Target: a mean nearest-neighbour distance of 2.417 Å ± 0.001 Å for ZnCd3S4 (Cm). The setting varied is strain along [100] under uniaxial stress, and each run is a PBEsol calculation in GPAW 26.7.0. The available settings are limited to -2.4, -1.2, 0, +1.2 and +2.4 %.

A first calculation at 0 % returns 2.420 Å. The value so far is too high. Since stretching a crystal usually moves its atoms apart, the next run used -2.4 %, which gave 2.414 Å. From a linear estimate the target should lie at roughly -1.2 %. The run is made at -1.2 %, the closest available setting, and returns 2.417 Å. The value is accepted, being within the tolerance, and the search ends.